# Finding the biaxial strain in the (0001) plane that gives WMoSiC (P3m1) a target mean nearest-neighbour distance

For WMoSiC (P3m1) we ask which biaxial strain in the (0001) plane gives a mean nearest-neighbour distance of 2.2768 Å within 0.0010 Å. The answer comes from a series of PBEsol calculations carried out in Quantum ESPRESSO 7.5. Only -2, -1, 0, +1 and +2 % can be chosen as settings for a run.

The first run, at +1 %, gives 2.2842 Å. The current value is too high, and since stretching a crystal usually moves its atoms apart, we choose -1 % for the next run. It yields 2.2696 Å.

Drawing a straight line through the last two points, we expect the target at about 0.0 %. At 0 %, the nearest setting we can use, the result is 2.2769 Å. This matches the target of 2.2768 Å within the tolerance, so the search stops after three runs.